Ta2O5 (Cmmm): finding the biaxial strain in the (100) plane that gives the wanted in-plane stress

The question here is which biaxial strain in the (100) plane brings the in-plane stress of Ta2O5 (Cmmm) to -7.30 GPa, within 1.00 GPa. I ran PET-OMAD-S in UPET to find it. The available runs cover -2, -1, +1 and +2 % and nothing in between.

Starting at -1 %, I obtain -4.95 GPa. With the value too high, I used what is known from physics: more stretching needs more tensile stress. That pointed me to -2 %, and the run gave -9.89 GPa. No available setting hits the target of -7.30 GPa within the tolerance. It lies between the results of -2 % and -1 %, which are next to each other. Of these two, -1 % comes closest, giving -4.95 GPa. By a straight line between them, the target would be reached at about -1.5 %.